The aim was to find the share of Al replaced by In at which the density of Al (fcc) reached 7.2 g/cm³, within 0.2 g/cm³. Calculations with r2SCAN in the unnamed plane-wave code were used. Runs were possible only at 0, 25, 50, 75 and 100 %.

The first run, at 25 %, gave 4.4 g/cm³. Since the result was too low and the direction was not yet known, a run at 50 % was added. It returned 5.5 g/cm³. The last two results, joined by a straight line, pointed to about 89 %. The nearest setting was 100 %, which gave 7.2 g/cm³. This was within the tolerance, and the search for 7.2 g/cm³ ended after three runs.